For AlB3As2N6 (P3m1), we look for the pressure that gives a change in volume per atom of -8.5 %, accepting a deviation of 0.4 %. The runs are done with tblite 0.8.0 at the GFN1-xTB level. Keep in mind that calculations are possible at 2, 4, 6 and 8 GPa and at no other settings.

The first run, at 2 GPa, gives -5.1 %.
The first run used a setting at one end of the available range, and its result came out too high. Only settings on one side are left to try, so the next run uses 6 GPa. It gives -10.6 %.
From a linear estimate through the two most recent runs, the target should lie at about 4.5 GPa. The next run is at 4 GPa, the nearest available setting, and gives -8.3 %.
The result is within the tolerance, which completes the search. In total we made three runs.